A crystal with a chosen basal-plane lattice thermal conductivity at 300 K among crystals that contain beryllium

Which of these 10 crystals that contain beryllium comes to a basal-plane lattice thermal conductivity at 300 K of 17.32 W/(m K), within 1.00 W/(m K)? Each is calculated in turn with PET-MAD-S 1.6 using UPET. Below, the mean atomic mass is listed for each candidate. These values are already known.

```
candidate   structure  mean atomic mass (u)
ZnBeS2            R3m                    35
BeSO4             I-4                    18
CaBe2As2        P-3m1                    42
ZnBeS2           P3m1                    35
MgBeSe2          P3m1                    48
Zn3Be2SeS4      I-4m2                    42
MgBe2N2         P-3m1                    14
BeHgS2           P3m1                    68
ZnBeTeSe         P3m1                    70
BeO          wurtzite                    13
```

The choice of candidate follows a pattern seen earlier for crystals that contain beryllium. Where the mean atomic mass is higher, the basal-plane lattice thermal conductivity at 300 K is mostly lower.

The first candidate is ZnBeS2 (R3m), with a basal-plane lattice thermal conductivity at 300 K of 30.70 W/(m K). Since the value exceeds the target, Zn3Be2SeS4 follows, with a higher mean atomic mass of 42 u. It yields 28.97 W/(m K). To lower the result, we choose MgBeSe2, whose mean atomic mass of 48 u is higher. The calculation gives 18.13 W/(m K). That settles the search: this crystal is the one wanted.